Task: among 11 crystals of space group P6_3/mmc, find one with a maximum zone-centre phonon frequency without LO shift of 427.7 cm⁻¹, within 10.0 cm⁻¹. Each candidate is calculated in turn with PBEsol in VASP 6.6.1. Each candidate has a known bulk modulus from earlier calculations. See the table.

```
candidate  bulk modulus (GPa)
GaInO3                  186.1
ZrBeSi                  146.6
Li3Sb                    29.9
V2InN                   172.2
Cs3AgO                    7.9
AlAgO2                  171.2
SrAl2P2                  68.0
V2SnC                   147.8
Nb2AsC                  223.3
LiTaTe2                  57.0
Zr2GaC                  137.6
```

Earlier results for crystals of space group P6_3/mmc help here. In these, the maximum zone-centre phonon frequency without LO shift is mostly higher when the bulk modulus is higher. We begin with V2SnC and get 695.4 cm⁻¹. That is too high. So a crystal with a lower bulk modulus is next: Li3Sb, with 29.9 GPa. It gives 424.3 cm⁻¹. This crystal matches the target. The search ends.